## The volume per atom of crystals of space group Cm: finding a match to a target

The target is a volume per atom of 17.9 Å³, within 0.5 Å³, among 10 crystals of space group Cm. Each candidate is calculated separately with rev-vdW-DF2 in VASP.

The candidates and their known mean atomic mass are as follows:

```
candidate     mean atomic mass (u)
W2Mo2Te6SeS                  119.7
NbWTe4                       131.2
Si2PbS                        73.9
TaW3Si5                       97.0
SnPbO2                        89.5
GeSnSb4Te4S4                  94.1
FeCuI4                       104.5
Ta4Se5S3                     101.2
ReMoS4                        68.4
Ge2Bi3SbTe8                  136.8
```

The choice is guided by earlier results for crystals of space group Cm: where the mean atomic mass is higher, the volume per atom is mostly larger as well.

First comes SnPbO2, which gives 18.6 Å³.

The value is too high, so Si2PbS is tried next for its lower mean atomic mass of 73.9 u. It gives 24.7 Å³.

The result for Si2PbS moved away from the target, against the rule of thumb, so the mean atomic mass is not all that counts. The search goes on. To lower the result, we selected a crystal with a lower mean atomic mass: ReMoS4, at 68.4 u. Its calculation yields 17.6 Å³.

This is the crystal that was looked for, and the search ends.